Among 11 crystals that contain silicon, one with a maximum zone-centre phonon frequency without LO shift of 368.82 cm⁻¹ (tolerance 30.00 cm⁻¹) is sought. Candidates are calculated one after the other with SevenNet-l3i5 in SevenNet 0.13.0. The table below gives the mean nearest-neighbour distance of the candidates, as obtained in earlier calculations.

```
candidate	mean nearest-neighbour distance (Å)
HfSiO4 (C2)	1.7579
Ta6AlSi (Pm-3)	2.6537
ZrHfTi2Si4 (Pm)	2.5492
SnSiO4 (Cmmm)	1.8486
SiSn3C4 (P-43m)	2.0331
W2MoSi6 (C2/m)	2.6058
TiSiO4 (P6_3mc)	1.6635
Ni6Ir2Si3Ge (Pm)	2.3241
CoPdSi (P6_3/mmc)	2.4361
PdIr3Si3Ge (Pm)	2.4409
Cu2SiS3 (Cmc2_1)	2.1830
```

Since earlier results for crystals that contain silicon show that a larger mean nearest-neighbour distance mostly goes with a lower maximum zone-centre phonon frequency without LO shift, the mean nearest-neighbour distance serves as a guide in this search.

The search begins with SnSiO4. Its calculated maximum zone-centre phonon frequency without LO shift is 800.23 cm⁻¹. Since the value is too high, the next candidate is CoPdSi, with a larger mean nearest-neighbour distance of 2.4361 Å. Its result is 358.31 cm⁻¹. This crystal is the one sought, and the search ends with two runs in total.